The question is at which pressure the volume per atom of Rh (fcc) reaches 13.486 Å³, within 0.030 Å³. I answered it with MEAM calculations in LAMMPS. Runs are possible only at 0, 5, 10 and 15 GPa.

Starting at 15 GPa gives 13.058 Å³. The value so far is too low. Since pressure lowers the volume per atom, the next run was 10 GPa, which gave 13.258 Å³. The last two runs give a linear estimate of about 4.3 GPa. The next run is at 5 GPa, the nearest setting, and gives 13.476 Å³. The result is within the tolerance. The search is finished after three runs.